Matching a target effective electron mass among crystals that contain silicon

Calculations with PBEsol, run in GPAW, are made one candidate at a time to find which of 13 crystals that contain silicon reaches an effective electron mass of 0.307 mₑ, within 0.020 mₑ. These calculations start from structures that had already been relaxed with PBE.

Below, the minimum direct gap of each candidate is given as found in earlier calculations.

<table>
<tr><th>candidate</th><th>minimum direct gap (eV)</th></tr>
<tr><td>Si3N4 (P6_3/m)</td><td>4.3</td></tr>
<tr><td>SiGeO4 (I-4)</td><td>4.7</td></tr>
<tr><td>Si5GeN8 (Pm)</td><td>4.0</td></tr>
<tr><td>SiCO4 (F-43m)</td><td>5.9</td></tr>
<tr><td>LuYSi2O7 (C2)</td><td>4.6</td></tr>
<tr><td>SnSiO4 (P-3m1)</td><td>1.6</td></tr>
<tr><td>SiO2 (P3_221)</td><td>5.9</td></tr>
<tr><td>GeSiC2 (P-4m2)</td><td>1.8</td></tr>
<tr><td>Si7Sn (I-42m)</td><td>0.5</td></tr>
<tr><td>HfSiGe2N4O2 (P1)</td><td>2.8</td></tr>
<tr><td>Si2GeCO8 (C2)</td><td>4.4</td></tr>
<tr><td>ZnSiN2 (R3m)</td><td>0.6</td></tr>
<tr><td>Si7SnC8 (Pm)</td><td>1.5</td></tr>
</table>

Among crystals that contain silicon, a larger minimum direct gap mostly goes with a larger effective electron mass, according to earlier results. The search uses this to choose the next candidate. Calculating HfSiGe2N4O2 first gives an effective electron mass of 0.440 mₑ. To bring the value down, the search moves to a smaller minimum direct gap. With 1.8 eV, GeSiC2 is chosen, and it gives 0.298 mₑ. This is the crystal that was sought, and no further candidates need to be checked.